Searching films with (001) faces for a chosen electron affinity

This search goes through 12 films with (001) faces, calculating one electron affinity at a time with PBE in SIESTA, until one comes within 0.10 eV of 2.47 eV. We start from the band gap of each candidate, which earlier calculations have already provided:

| candidate | crystal structure | film | band gap (eV) |
|---|---|---|---|
| ScAlO3(001) | C2/m | 11.5 Å | 3.40 |
| SrMgO2(001) | Pnma | 17.1 Å | 2.76 |
| ZrHfO4(001) | P2_1 | 5.3 Å | 3.31 |
| TaInO4(001) | – | 8 Å, O at the surface | 2.31 |
| Ti3S2O4(001) | – | 7 Å, S at the surface | 1.07 |
| TiO2(001) | – | 7 Å, O at the surface | 1.62 |
| Sr2ZrHfO6(001) | P2_1/c | 11.7 Å | 3.63 |
| AlGaS3(001) | C2/m | 13.8 Å | 1.35 |
| Na4IrO4(001) | I4/m | 4.8 Å | 0.76 |
| CaWO4(001) | I4_1/a | 11.5 Å | 3.87 |
| HfO2(001) | rutile | 6.4 Å | 4.25 |
| GeSnO4(001) | P2_1/c | 10.3 Å | 0.87 |

In earlier results for films with (001) faces, the band gap and the electron affinity mostly move in opposite directions, so a larger band gap points to a smaller electron affinity. This guides the choice.

For TaInO4(001), the first candidate, the calculated electron affinity is 4.22 eV. Since the result is above the target, we look for a larger band gap. Sr2ZrHfO6(001), at 3.63 eV, gives 1.88 eV. Drawing a straight line through the previous two points, the target should be near a band gap of 3.30 eV. The nearest remaining candidate is ZrHfO4(001), at 3.31 eV, which gives 1.18 eV. For ZrHfO4(001), the value moved away from the target, contrary to the rule of thumb. This shows that the band gap does not decide everything, and we continue. Since the result is below the target, we look for a smaller band gap. SrMgO2(001), at 2.76 eV, gives 2.46 eV. That is close enough to 2.47 eV, and the search among the crystals is complete.